Among 10 crystals of three elements, one with a Debye temperature of 222.1 K ± 20.0 K is sought. Each candidate is calculated in turn, using SevenNet-0 in SevenNet.

The mean nearest-neighbour distance of each candidate is known from earlier calculations:

| candidate | mean nearest-neighbour distance (Å) |
|---|---|
| Ce2InO2 (I4/mmm) | 2.5692 |
| Zr6Ga2Ag (P-62m) | 2.9119 |
| NaInS (P4/mmm) | 2.7076 |
| Al4InN5 (R3m) | 1.9178 |
| In5Sb3P2 (I-4m2) | 2.7194 |
| AlCoNi (half-Heusler) | 2.3714 |
| Pd2SiGe (Pmc2_1) | 2.4789 |
| TiSiO4 (P2_1) | 1.7056 |
| Ti2AlO5 (Cmcm) | 1.8953 |
| In2SbP (P4/mmm) | 2.9222 |

Guide for the choice: in earlier results on crystals of three elements, those with a larger mean nearest-neighbour distance mostly had a lower Debye temperature.

First candidate: NaInS. Its Debye temperature is 179.5 K.

That is too low. Next comes a crystal with a smaller mean nearest-neighbour distance: Pd2SiGe, at 2.4789 Å. It gives 222.3 K.

Pd2SiGe meets the target of 222.1 K with 222.3 K, after two runs.